**Finding the pressure that gives Zn2Cd3HgTe6 (P3m1) a chosen lattice parameter a**

This search looks for the pressure that gives Zn2Cd3HgTe6 (P3m1) a lattice parameter a of 4.4857 Å ± 0.0080 Å. The runs are made with Stillinger-Weber in LAMMPS 22 Jul 2025. Results can be obtained at 0, 1.5, 3, 4.5 and 6 GPa only.

The search starts at 4.5 GPa. The result is 4.3640 Å. So far the value is too low. It is known that pressure usually shortens the lattice parameters. This points to 3 GPa as the next setting. The result is 4.4045 Å. The linear estimate from the last two runs is about 0.0 GPa. The next run uses the nearest available setting, 0 GPa, and gives 4.4870 Å. The result is close enough to the target. No further runs are needed.